Among 11 films with (100) faces, I'm looking for one whose ionisation energy comes to 6.01 eV, within 0.10 eV. Method: PBE in VASP, one candidate per run.

For each candidate, the mean nearest-neighbour distance from earlier calculations is as follows.

```
candidate       crystal structure    film  mean nearest-neighbour distance (Å)
Mg3ZnO4(100)               I4/mmm   4.3 Å                                2.121
SnSiO4(100)               P-42_1m   4.5 Å                                1.702
Cd3TeSeS(100)                Imm2   8.9 Å                                2.616
Al2GaAsN2(100)               P2_1  15.5 Å                                2.004
SnO2(100)                  rutile   4.8 Å                                2.035
Cs2PdI2F4(100)               C2/m  13.3 Å                                2.395
Ag3BrCl2(100)                Immm   4.0 Å                                2.507
YNbO4(100)                   P2_1  15.6 Å                                2.002
Mg5Te3Se2(100)               C2/m  18.3 Å                                2.753
HfTiO4(100)                  C2/m   5.1 Å                                1.957
Al2GaP3(100)                I-4m2   7.8 Å                                2.350
```

Past results on films with (100) faces point one way. A larger mean nearest-neighbour distance usually comes with a lower ionisation energy, and that helps decide what to try. First candidate: SnO2(100). Its ionisation energy comes out at 8.02 eV. The result is above the target, so the next candidate should have a larger mean nearest-neighbour distance. Cd3TeSeS(100) has 2.616 Å and comes out at 5.44 eV. A straight line through the last two results puts the target at a mean nearest-neighbour distance of about 2.488 Å. Among the remaining candidates, Ag3BrCl2(100) comes nearest, at 2.507 Å. It gives 5.94 eV. That matches the target of 6.01 eV, and the search is done after three runs.